**Finding the strain along a shortest lattice vector under uniaxial stress that gives PbO (single layer) the wanted mean nearest-neighbour distance**

This entry tracks the search for the strain along a shortest lattice vector under uniaxial stress that brings the mean nearest-neighbour distance of PbO (single layer) to 2.3363 Å, within 0.0006 Å, using PBE calculations in Quantum ESPRESSO 7.5. Runs exist for 0, +0.5, +1 and +2 % and for no other settings.

We start at +1 %, which gives 2.3427 Å. Too high so far. To see which way the value moves, we add a run at +0.5 %, which gives 2.3459 Å. The last two points, joined by a straight line, hit the target at about +2.00 %. At +2 %, the nearest setting on offer, the result is 2.3367 Å. That is within the tolerance, so the search stops here.